AlInO3 (R3c): matching a target band gap through the biaxial strain in the (11-20) plane

Our goal was a band gap of 2.111 eV, within 0.020 eV, for AlInO3 (R3c). The question was which biaxial strain in the (11-20) plane gave this, and we found out by calculation with PBEsol in SIESTA 5.4.2. We could only run calculations at 0, +1.5, +3 and +4.5 %, so we limited the search to these settings.

Our first run was at 0 %. It gave 2.211 eV. We had started at one end of the range, and the result there was already too high. Because no setting lay further out on that side, the search could only continue in the other direction. The next run used +3 % and returned 2.017 eV. A straight line through the last two runs reached the target at about +1.5 %. The nearest setting available was +1.5 %, which gave 2.119 eV. This was close enough. The setting +1.5 % gave 2.119 eV, and the search was finished after three runs.

Here are all of the runs from this walkthrough, listed in the order they were made.

| strain (%) | band gap (eV) |
|---|---|
| 0 | 2.211 |
| 3 | 2.017 |
| 1.5 | 2.119 |